Si5Ge (P2/m): the pressure for a given volume per atom

The task is to find the pressure at which Si5Ge (P2/m) has a volume per atom of 19.808 Å³, within 0.030 Å³. The calculations use PBEsol in VASP. Runs are possible only at 0, 1, 2 and 3 GPa.

At 0 GPa, the first calculation gives 20.453 Å³. So far the value is too high. It is known that pressure lowers the volume per atom. This points to 1 GPa as the next setting. The result is 20.233 Å³. By a straight line through the last two results, the target lies at about 2.9 GPa. The nearest setting available is 3 GPa. There the result is 19.825 Å³. The result is close enough to the target. No further runs are needed.